Target: a substitution energy of 6.578 eV, within 0.100 eV, among 16 tin-doped crystals. Each candidate is calculated in turn with PBEsol in VASP 6.6.1.

The distance to the site's neighbours of each candidate is known from earlier calculations:

| candidate | crystal structure | defect | mean distance to neighbours (Å) |
|---|---|---|---|
| Tl | hcp | Sn-doped, cell of 36 atoms | 3.412 |
| InAlN2 | P3m1 | Sn-doped, +1.6% biaxial strain in the (0001) plane, cell of 36 atoms | 2.145 |
| Mo | bcc | Sn-doped, cell of 32 atoms | 2.793 |
| Sc3In | Cu3Au type | Sn-doped, cell of 32 atoms | 3.142 |
| HfPdSi | Pnma | Sn-doped, cell of 24 atoms | 2.757 |
| LaRhGe3 | I4mm | Sn-doped, cell of 25 atoms | 2.677 |
| Al2Fe | I4/mmm | Sn-doped, cell of 27 atoms | 2.768 |
| TiN | rock salt | Sn-doped, cell of 32 atoms | 2.144 |
| Al3AsP2 | Imm2 | Sn-doped, cell of 30 atoms | 2.568 |
| GaP | zinc blende | Sn-doped, cell of 32 atoms | 2.538 |
| Y2InN3 | I4/mmm | Sn-doped, cell of 30 atoms | 2.351 |
| In3SbP2 | P3m1 | Sn-doped, cell of 24 atoms | 2.748 |
| Y2ScInN4 | I-4m2 | Sn-doped, cell of 32 atoms | 2.321 |
| AlGaAsN | R3m | Sn-doped, cell of 28 atoms | 2.571 |
| ZrTiPt2Si2 | Pmn2_1 | Sn-doped, cell of 24 atoms | 2.737 |
| GaAlAs2 | P-4m2 | Sn-doped, cell of 32 atoms | 2.649 |

Earlier results for tin-doped crystals show that those with a larger distance to the site's neighbours mostly have a lower substitution energy, which guides the choice.

First, Sn-doped Mo is calculated: 0.434 eV. The value is below the target. A candidate with a smaller distance to the site's neighbours, Sn-doped TiN at 2.144 Å, gives 6.587 eV. This is within tolerance of the target, 6.578 eV, so this crystal is the one sought. The search took two runs.